I wanted to find out which of 14 crystals that contain sodium had a band gap of 1.801 eV, within 0.080 eV. The candidates were calculated one at a time with LDA (VWN) in FLEUR MaX-R8.1. The atomic positions and cell shapes came from an earlier relaxation with PBEsol.

The table below gives the mean atomic mass of every candidate, which was known before the search.

```
candidate           structure  mean atomic mass (u)
NaFeAs                 P4/nmm                  51.3
Na2S             antifluorite                  26.0
K2NaRhF6                Fm-3m                  31.8
KNaTaNbO6                Pmmm                  43.2
NaScPd6O8                Pm-3                  52.2
NaMg14Ta                P-6m2                  34.0
NaCuO2                   C2/m                  29.6
K4Na4AsPCl2                Pm                  35.4
NaZnAs                 P4/nmm                  54.4
Na2CuCl3                P-3m1                  36.0
Na2CaOF2               P4/mmm                  23.3
NaPbI3       cubic perovskite                 122.2
NaZnSb                 P4/nmm                  70.0
Na2ZnGe                 F-43m                  46.0
```

Earlier results for crystals that contain sodium showed that those with a higher mean atomic mass mostly had a smaller band gap, and this was used to guide the choice of candidates.

The first candidate was NaZnAs, with a calculated band gap of 0.303 eV. This was too low, so a crystal with a lower mean atomic mass was chosen next: Na2CaOF2, whose mean atomic mass was 23.3 u. It gave 2.024 eV. A straight line through the last two results put the target at a mean atomic mass of about 27.3 u. Of the remaining candidates, Na2S came closest, with 26.0 u, and it gave 2.320 eV. With Na2S, the value moved away from the target instead of toward it. This showed that the mean atomic mass alone did not decide the result, and the search was continued. Because the result was too high, the search turned to a higher mean atomic mass. KNaTaNbO6, with a mean atomic mass of 43.2 u, gave 1.815 eV. Since this was close enough to 1.801 eV, this crystal was the one looked for and the search ended after four runs.